# Matching a target work function within films with (100) faces that contain germanium

We screen 10 films with (100) faces that contain germanium for a work function of 4.50 eV, allowing 0.02 eV, with sequential PBE calculations in GPAW. The following table collects the mean nearest-neighbour distance of each candidate as obtained in earlier calculations.

| candidate | crystal structure | film | mean nearest-neighbour distance (Å) |
|---|---|---|---|
| Co3PdGe4(100) | C2/m | 11.6 Å | 2.400 |
| LaPt2SiGe(100) | P4/nmm | 6.5 Å | 2.606 |
| TiTaSiGe(100) | Pmn2_1 | 5.2 Å | 2.529 |
| Si2Ge2SnC(100) | Imm2 | 5.8 Å | 2.112 |
| Rh3Ge2Sb(100) | – | 9 Å, Sb at the surface | 2.520 |
| TiNbSi2Ge2(100) | C2 | 6.4 Å | 2.588 |
| Ga2GeSn(100) | – | 11 Å, Ge at the surface | 2.772 |
| PtGe2(100) | Pnnm | 8.7 Å | 2.485 |
| Re2SiGe(100) | P2_1 | 14.6 Å | 2.472 |
| MoSiGe(100) | I4mm | 8.2 Å | 2.599 |

The choice of candidates follows a trend seen in earlier results for films with (100) faces that contain germanium. In these, a larger mean nearest-neighbour distance usually comes with a smaller work function. Our first calculation, for Si2Ge2SnC(100), gives 4.73 eV. The value exceeds the target. We therefore choose Co3PdGe4(100), whose mean nearest-neighbour distance is larger at 2.400 Å, and obtain 4.57 eV. A linear estimate from the last two results places the target near a mean nearest-neighbour distance of 2.526 Å. The nearest remaining candidate, TiTaSiGe(100) with 2.529 Å, yields 4.40 eV. A straight line through the last two results puts the target at a mean nearest-neighbour distance of about 2.453 Å. Of the remaining candidates, Re2SiGe(100) comes closest (2.472 Å) and gives 4.50 eV. The crystal thus meets the target of 4.50 eV, and no further candidate is needed.